**Finding a crystal with the required volume per atom among crystals of space group Ama2**

The volume per atom is to be 12.3 Å³, within 0.7 Å³, for one of 12 crystals of space group Ama2. Candidates are calculated singly with MACE-MPA-0, using MACE 0.3.16. Known values of mean atomic mass for the candidates:

| candidate | mean atomic mass (u) |
|---|---|
| MgSnO2 | 43.75 |
| CdCu2GeTe4 | 102.82 |
| CdCu2GeS4 | 55.05 |
| MgAg2GeSe4 | 78.57 |
| SiGe | 50.36 |
| Ti2NiSn | 68.28 |
| CsAgAuCl3 | 90.68 |
| VCu2Sn | 74.19 |
| SiO2 | 20.03 |
| KLi2AuO2 | 46.99 |
| MgCoO2 | 28.81 |
| CdCu2SiO4 | 41.45 |

Earlier results suggest that, for crystals of space group Ama2, a higher mean atomic mass usually comes with a larger volume per atom, so we choose accordingly.

First, VCu2Sn: 14.9 Å³. Too high, so Ti2NiSn is tried next, with its lower mean atomic mass of 68.28 u. Result: 16.4 Å³. The result for Ti2NiSn moved away from the target, against the rule of thumb, so the mean atomic mass is not all that counts. The search continues. Since the value exceeds the target, we choose a lower mean atomic mass: CdCu2GeS4 (55.05 u), which gives 20.7 Å³. Against expectation, CdCu2GeS4 moved away from the target. The mean atomic mass is therefore not decisive on its own. The search continues. Since the value exceeds the target, we choose a lower mean atomic mass: MgCoO2 (28.81 u), which gives 12.7 Å³. That matches the target within the tolerance, and the search is complete after four runs.